## Films that contain indium with a prescribed ionisation energy

The question is which of 8 films that contain indium has an ionisation energy of 6.210 eV, within 0.050 eV. The ionisation energy is calculated with LDA in SIESTA 5.4.2, one candidate at a time. The calculations start from structures relaxed earlier with PBEsol. For each candidate the band gap is known from earlier calculations and appears in the following table.

| candidate | crystal structure | film | band gap (eV) |
|---|---|---|---|
| Al2InSbAs2(100) | Imm2 | 8.4 Å | 0.9 |
| InAlN2(11-20) | R3m | 6.6 Å | 1.1 |
| InAgSeS(11-20) | R3m | 3.8 Å | 2.7 |
| InB2P3(100) | Imm2 | 3.4 Å | 1.6 |
| YScInN3(010) | Imm2 | 9.4 Å | 1.1 |
| In5As3P2(11-20) | R3m | 8.5 Å | 1.1 |
| AlGaInN3(010) | Cm | 4.9 Å | 0.8 |
| InBAs2(11-20) | R3m | 5.7 Å | 0.4 |

Earlier results for films that contain indium show that those with a larger band gap mostly have a higher ionisation energy. The choice of candidate follows this rule.

First, YScInN3(010) is calculated, giving 3.994 eV. The result is too low, which points to a larger band gap. The next candidate is therefore InAgSeS(11-20), with a band gap of 2.7 eV, and it gives 6.243 eV. This crystal is therefore the one sought, found after two runs.